The question is which of 10 crystals that contain lead has a formation energy of -1.38 eV/atom, within 0.08 eV/atom. The formation energy is calculated with PBEsol in GPAW, one candidate at a time.

The mean atomic mass of each candidate is already known and listed below.

| candidate | structure | mean atomic mass (u) |
|---|---|---|
| MnPbO3 | R3c | 62.0 |
| OsPb | P2_13 | 198.7 |
| Cs2GePbBr6 | Fm-3m | 102.5 |
| Si3Ge6Sn2Pb | Cm | 80.4 |
| CaPbO2 | P-6m2 | 69.8 |
| Si2Ge3Pb | Imm2 | 80.2 |
| Ag4SiGePb2S8 | C2 | 75.2 |
| TlPbI2Br | P4/mmm | 149.1 |
| Sn2Pb2Te3Se | C2/m | 139.2 |
| ZrRuPb2O6 | I4mm | 70.3 |

The choice is guided by earlier results for crystals that contain lead: in these, a higher mean atomic mass mostly comes with a higher formation energy.

1. First, TlPbI2Br is calculated, giving a formation energy of -0.70 eV/atom.
2. With the result above the target, the search moves to a lower mean atomic mass and takes Cs2GePbBr6 (102.5 u), which gives -1.34 eV/atom.

The search therefore ends here, with this crystal as the one sought.